We look among 13 crystals that contain calcium for one with a volume per atom of 19.891 Å³, within 1.000 Å³. The volume per atom is calculated for one candidate at a time, with PET-OMat-S+D3(BJ) in UPET 0.3.1.

The mean atomic mass is known for every candidate. It is listed below.

```
candidate                  mean atomic mass (u)
Cs2Ca2Br5Cl (I4/mmm)                       78.1
CaZnF4 (I4_1/amd)                          30.2
CaH2 (Pnma)                                14.0
CaMg2As2 (P-3m1)                           47.7
CaLiCrF6 (P-31c)                           23.7
CaMg2BiAs (P3m1)                           74.5
Ca2TeSe (R3m)                              71.7
Ca6SbAsN2 (Fm-3m)                          46.5
Cs2Ca2BrCl5 (I4/mmm)                       60.3
CaLiH3 (cubic perovskite)                  10.0
Ca2SbI (P3m1)                              82.2
Cs2CaZnBr6 (Fm-3m)                         85.1
Ca2TiGeN4 (I-4)                            32.1
```

This trend holds for crystals that contain calcium in earlier results: a higher mean atomic mass mostly means a larger volume per atom. It guides the next choice.

First, Ca2TiGeN4: the volume per atom is 13.745 Å³. Since this is too low, a crystal with a higher mean atomic mass is taken next: CaMg2As2, with a mean atomic mass of 47.7 u, which gives 22.634 Å³. A linear estimate from the last two results points to a mean atomic mass near 42.9 u. The closest remaining candidate is Ca6SbAsN2 (46.5 u). Its result is 21.519 Å³. We report a negative result. Based on the data and the selection rule, the sought crystal should have a mean atomic mass from 32.1 u to 46.5 u. The remaining candidates all lie outside this interval. Ca6SbAsN2 came closest, with 21.519 Å³.